The search covers 15 films with (100) faces that contain arsenic and seeks a work function of 4.36 eV, within 0.08 eV. Each step is one PBE calculation in the unnamed code.

Table: mean nearest-neighbour distance for each candidate, from earlier calculations.

```
candidate         crystal structure                     film  mean nearest-neighbour distance (Å)
CsVAs2Te7(100)                   C2                   10.6 Å                                2.710
CsRb4Ca2As3(100)             I4/mmm                   10.9 Å                                3.323
Ta2AsP(100)                    Imm2                   10.1 Å                                2.508
Sr8Ca4As6O3(100)                  –   7 Å, Ca at the surface                                2.743
GaNi2As(100)                 Pmn2_1                   10.4 Å                                2.343
Mn2AlAs(100)                   P2_1                    9.4 Å                                2.427
AlFe6AsN2(100)                I-42m                   10.4 Å                                1.966
GaIn4Bi3As2(100)              I-4m2                    9.2 Å                                2.762
Mn4Al2SbAs(100)                   –  10 Å, As at the surface                                2.540
FeMoAs2(100)                 Pmn2_1                    5.0 Å                                2.313
WAs2(100)                      C2/m                    4.0 Å                                2.549
TaNbAsP(100)                   Imm2                    8.4 Å                                2.503
Al5GaAs6(100)                  C2/m                    6.7 Å                                2.575
Ba4Sr8As6O3(100)                  –   7 Å, Ba at the surface                                2.763
GdCuAs2(100)                 P4/nmm                    3.9 Å                                2.582
```

For films with (100) faces that contain arsenic, a larger mean nearest-neighbour distance has mostly gone with a smaller work function in earlier results, and the choice follows this.

Al5GaAs6(100) is calculated first and gives 4.53 eV.

The result is above the target. A larger mean nearest-neighbour distance is needed, so CsVAs2Te7(100) (2.710 Å) comes next and gives 4.42 eV.

With this result the target 4.36 eV is met, and this crystal is the answer.